Using LAMMPS 22 Jul 2025 with rigid-ion Morse, we search for the biaxial strain in the (001) plane at which the strain normal to the plane of GeNi2O4 (spinel) equals -1.45 % to within 0.20 %. Calculations can be run only at the settings -1.6, -0.8, +0.8 and +1.6 %.

We begin at -0.8 %, which gives 0.82 %. The result is too high. Physics helps with the next choice here: a crystal that is stretched in a plane usually gets thinner across it. Following this, we move to +0.8 %, which gives -0.79 %. A linear estimate from the last two runs points to about +1.46 %. The nearest setting we can use is +1.6 %, and it gives -1.58 %. With this, the target of -1.45 % is met within the tolerance, and we stop.